Screening crystals of space group P4/mmm for a target formation energy

Which of 13 crystals of space group P4/mmm has a formation energy of -1.359 eV/atom, within 0.090 eV/atom? I calculate the formation energy candidate by candidate with PBEsol in VASP 6.6.1.

Known values of the mean nearest-neighbour distance, from earlier calculations, for each candidate:

| candidate | mean nearest-neighbour distance (Å) |
|---|---|
| ZnTlPt2 | 2.7162 |
| AlFe5Si4 | 2.3528 |
| CoWSi4 | 2.3367 |
| TiNbPb2O6 | 2.1310 |
| Na2TiMoO6 | 2.0312 |
| RuSi2 | 2.3740 |
| Sr2VInO6 | 2.0948 |
| Ba2CeMoO6 | 2.2211 |
| Hg2Pt | 2.7844 |
| Al6CuW | 2.7118 |
| LaSc2S4Cl | 2.5281 |
| LiAgO | 2.0617 |
| CsAgPb2Br6 | 3.0895 |

Guide for the search: among crystals of space group P4/mmm, earlier results show that a larger mean nearest-neighbour distance mostly comes with a higher formation energy.

1. I start with Hg2Pt. Its formation energy comes out as -0.090 eV/atom.
2. The value is above the target. I move to CoWSi4, whose mean nearest-neighbour distance is smaller (2.3367 Å), and obtain -0.293 eV/atom.
3. Too high. The next candidate has a smaller mean nearest-neighbour distance: LiAgO (2.0617 Å). The result is -0.952 eV/atom.
4. The last value is too high. I continue with Na2TiMoO6, whose mean nearest-neighbour distance of 2.0312 Å is smaller, and get -2.351 eV/atom.

After four runs I end the search here. By the results so far and the rule I followed, the mean nearest-neighbour distance of the wanted crystal should lie between 2.0312 Å and 2.0617 Å. None of the remaining candidates has a value in that range. The nearest I came was -0.952 eV/atom, for LiAgO.